Setting the share of Ga replaced by In so that Al4Ga3As6P (Cm) has the required lattice parameter a

Find the share of Ga replaced by In that brings the lattice parameter a of Al4Ga3As6P (Cm) to 13.3662 Å within 0.0200 Å. Calculations use MACE-MPA-0 in MACE. The runs are restricted to 0, 33.3, 66.7 and 100 %, and no other settings are available.

The first run, at 66.7 %, gives 13.6113 Å. The value is above the target. With a single run the direction is unknown, so we try 100 %, which gives 13.7689 Å.

A linear estimate from the last two runs puts the target near 15 %. We take the closest setting, 0 %, and obtain 13.3599 Å. The result agrees with the target of 13.3662 Å within the tolerance, so no further runs are needed.

The table below lists every run described above, in the order in which it was carried out.

| share replaced (%) | a (Å) |
|---|---|
| 66.7 | 13.6113 |
| 100 | 13.7689 |
| 0 | 13.3599 |